**The effective hole mass of crystals that contain nitrogen: a targeted search**

The question addressed here is which of 11 crystals that contain nitrogen has an effective hole mass of 0.74 mₑ, within 0.05 mₑ. The effective hole mass is calculated with GLLB-SC in GPAW, one candidate at a time. The crystal structures used here had previously been relaxed with PBEsol. The band gap of each candidate is known from earlier calculations and is listed below.

```
candidate	structure	band gap (eV)
Si3N4	P6_3/m	7.2
Al2GaN3	Cm	5.2
YAl7N8	Cmmm	5.6
Sc3InN4	Cmmm	2.4
B6PN5	R3	5.5
MgGeN2	Pna2_1	4.7
AgCNO	R3m	3.7
NaCNO	R3m	8.2
Al2InN3	I-4m2	3.1
Hf3Si3N8	R3	4.9
Ca3PN	Pm-3m	2.4
```

The choice is guided by earlier results for crystals that contain nitrogen, in which those with a larger band gap mostly also have a larger effective hole mass.

The first crystal calculated is Sc3InN4, with the result 0.58 mₑ. As the value falls short of the target, the next candidate is chosen with a larger band gap. This is Al2InN3 (3.1 eV), which yields 0.64 mₑ. A straight line through the last two results puts the target at a band gap of about 4.3 eV. Of the remaining candidates, MgGeN2 comes nearest (4.7 eV), and it gives 0.71 mₑ. This crystal is therefore the one sought, and the search ends.